**Search over biaxial strain in the (0001) plane for a target band gap in Al2GaInO6 (R3)**

Using VASP with PBE, we look for the biaxial strain in the (0001) plane at which the band gap of Al2GaInO6 (R3) comes to 2.743 eV, to within 0.020 eV. Runs are possible only at 0, +1, +2 and +3 %.

With +3 % as the starting point, the value is 2.451 eV.
With the first run at a limit of the range and its value too low, the remaining choices all lie on one side. The run at +1 % yields 2.749 eV.
This falls within the tolerance, so the search for 2.743 eV ends with two runs.